# Screening crystals that contain chromium for a prescribed band gap

Among 14 crystals that contain chromium, one is to be found whose band gap equals 1.56 eV within a tolerance of 0.20 eV. The candidates are calculated one after another, with HSEsol in VASP 6.6.1. The geometries were taken from an earlier relaxation carried out with PBE. The following table gives the known mean atomic mass of every candidate.

| candidate | mean atomic mass (u) |
|---|---|
| ZnCr2S4 (spinel) | 43 |
| K3CrAgSeO8 (P3m1) | 35 |
| BaCr2Bi2O (P4/mmm) | 113 |
| Cr2F5 (C2/c) | 28 |
| CsCrP2Te7 (C2) | 104 |
| ZrCrAgTe4 (P2/m) | 109 |
| LiCrAsI (P3m1) | 65 |
| LiCrAsBr (P3m1) | 53 |
| CrTe (rock salt) | 90 |
| NaCrSe2 (R-3m) | 58 |
| CsLiCrO4 (F-43m) | 37 |
| CsCrP2Se7 (C2) | 73 |
| ZrCrAgS4 (P2/m) | 54 |
| Cr2CuO4 (spinel) | 33 |

The selection is guided by earlier results for crystals that contain chromium, in which a higher mean atomic mass mostly accompanies a smaller band gap.

For LiCrAsBr, taken first, the band gap comes out as 1.06 eV. As the result is too low, ZnCr2S4 is taken next, its mean atomic mass of 43 u being lower. The calculation gives 1.58 eV. Since the target of 1.56 eV is met within the tolerance, this crystal is taken as the answer.